We search among 13 crystals of space group P3m1 for one with a density of 4.3 g/cm³. A difference of 0.1 g/cm³ is allowed. Each candidate is calculated in turn with PBE in Quantum ESPRESSO. The known values of the mean atomic mass are these:

| candidate | mean atomic mass (u) |
|---|---|
| Zn3SnO4 | 47 |
| AlIn5Sb6 | 111 |
| AlGa3Sb2As2 | 79 |
| ZnAg2SnH8 | 34 |
| NaCu4S3O | 43 |
| Si7GeC8 | 23 |
| AlGaSbAs | 73 |
| La3Sc2InN6 | 59 |
| LiGaTeO | 55 |
| Be3HgS4 | 44 |
| MnCd2NiS4 | 58 |
| ZnAg2GeH8 | 30 |
| ZnAg2SiH8 | 26 |

Earlier results for crystals of space group P3m1 show a pattern. Those with a higher mean atomic mass mostly have a higher density. We use this to choose the next candidate.

First we calculate ZnAg2GeH8. Its density is 3.3 g/cm³.

This lies below the target. So we move to a higher mean atomic mass. LiGaTeO has 55 u and gives 5.0 g/cm³.

Linear estimate puts the mean atomic mass at about 45 u, so Be3HgS4 (44 u) is next. It gives 4.3 g/cm³.

It is within the tolerance, so the search ends with this crystal.